### Finding the biaxial strain in the (001) plane that gives Mg3Zn3W2N8 (Pm) the wanted effective electron mass

The question here is at which biaxial strain in the (001) plane the effective electron mass of Mg3Zn3W2N8 (Pm) reaches 1.350 mₑ, within 0.020 mₑ. I answer it with calculations using PBEsol in VASP 6.6.1. For reference, the settings that can be run are -1.5, 0, +1.5 and +3 %. Values in between cannot be computed directly.

The run at 0 % comes out at 0.992 mₑ. That is lower than wanted. A second run at +1.5 %, to find the direction, gives 1.195 mₑ. A straight line through the last two runs reaches the target at about +2.6 %. The nearest available setting is +3 %, which gives 1.337 mₑ. With this result inside the tolerance, the search is complete after three runs.